### On the pressure required for a chosen minimum direct gap in Ba3Ti2SnO9 (Cmmm)

We determine the pressure at which the minimum direct gap of Ba3Ti2SnO9 (Cmmm) reaches 2.800 eV to within 0.008 eV, using PBEsol+U calculations in SIESTA 5.4.2. The settings considered here are limited to 0, 2.5, 5 and 10 GPa.

At 0 GPa, the first run returns 2.636 eV. With the extreme setting yielding an insufficient value in the first run, the remaining candidates all lie on a single side. The subsequent calculation at 2.5 GPa returns 2.680 eV.

From a linear estimate through the last two points, the target should lie at roughly 9.3 GPa. At 10 GPa, the closest available setting, we obtain 2.798 eV. Agreement with 2.800 eV is thus achieved within the tolerance, concluding the search after three runs.

The table below collects every run reported here, in the sequence in which it was performed.

| pressure (GPa) | minimum direct gap (eV) |
|---|---|
| 0 | 2.636 |
| 2.5 | 2.680 |
| 10 | 2.798 |